I looked for a crystal among 11 films that contain silicon with a work function of 3.96 eV, within 0.05 eV, calculating the work function for one candidate at a time with PBEsol in GPAW 26.7.0. Each candidate's mean nearest-neighbour distance was already available from earlier calculations. I list them here.

| candidate | crystal structure | film | mean nearest-neighbour distance (Å) |
|---|---|---|---|
| Ni2Pd2Si3Ge(010) | – | 11 Å, Ge at the surface | 2.3582 |
| NiSi(010) | Pmmn | 6.5 Å | 2.3009 |
| SrSi2(110) | I4_1/amd | 4.7 Å | 2.5985 |
| SiC(11-20) | P3m1 | 4.6 Å | 1.6841 |
| ZrHfCo4Si4(010) | C2/m | 7.4 Å | 2.3219 |
| Ti2SiGe(100) | C2/m | 4.3 Å | 2.6117 |
| TiMoSi4(001) | P2/c | 11.8 Å | 2.4690 |
| Si3Ge3Sn2Pb4(010) | – | 8 Å, Pb at the surface | 2.6173 |
| MoSiGe(110) | I4mm | 4.6 Å | 2.5167 |
| TiSiGe(010) | Fdd2 | 10.8 Å | 2.5747 |
| TiNbSi4(010) | Amm2 | 5.3 Å | 2.4886 |

To choose among the candidates, I relied on earlier results for films that contain silicon: in these, the work function is mostly smaller where the mean nearest-neighbour distance is larger.

The first candidate is MoSiGe(110), whose work function comes out as 4.31 eV. To bring the result down, I turned to Si3Ge3Sn2Pb4(010), which has a larger mean nearest-neighbour distance of 2.6173 Å. Its result is 3.96 eV. That is within the tolerance of the target, and I stopped the search at this crystal.